Which of 11 crystals of space group Cm that contain arsenic has a Debye temperature of 235.5 K, within 10.0 K? To answer this, candidates are calculated one after another with PBEsol in the unnamed plane-wave code. For each candidate, the volume per atom was already available from earlier calculations:

| candidate | volume per atom (Å³) |
|---|---|
| Al7AsP6 | 20.8 |
| In7AsP6 | 25.8 |
| Al2B4Sb2AsP3 | 16.9 |
| Ga3In3Sb5As | 30.5 |
| Al3In5As4P4 | 24.6 |
| Al3In3SbAs4P | 25.8 |
| Zn3Al3Sb2AsSe3 | 24.7 |
| Ga2In2Sb3As | 29.9 |
| GaIn4Sb3As2 | 30.7 |
| B4AsP3 | 12.0 |
| Al5InSbAs4P | 24.1 |

For crystals of space group Cm that contain arsenic, earlier results show that a larger volume per atom mostly goes with a lower Debye temperature, and the choice of candidates followed this trend. In7AsP6 is calculated first, with a result of 284.9 K. Too high, so a crystal with a larger volume per atom is tried: Ga2In2Sb3As, at 29.9 Å³, which gives 229.1 K. The search stopped here, since this crystal gives the required value within the tolerance.